### Locating the share of Se replaced by P at which LuTlSe2 (R-3m) attains a target lattice parameter c

Calculations with r2SCAN (VASP) are used to find the share of Se replaced by P that brings the lattice parameter c of LuTlSe2 (R-3m) to 22.784 Å, within 0.050 Å. Calculations are available only at the following settings: 0, 7.14, 12.5 and 25 %.

The first run, at 7.14 %, gives 22.961 Å. This is above the target. A second run at 25 % establishes the direction and gives 22.349 Å. The linear estimate is 12.3 %. The nearest setting, 12.5 %, is calculated next and gives 22.753 Å. This lies within the tolerance, and the search ends.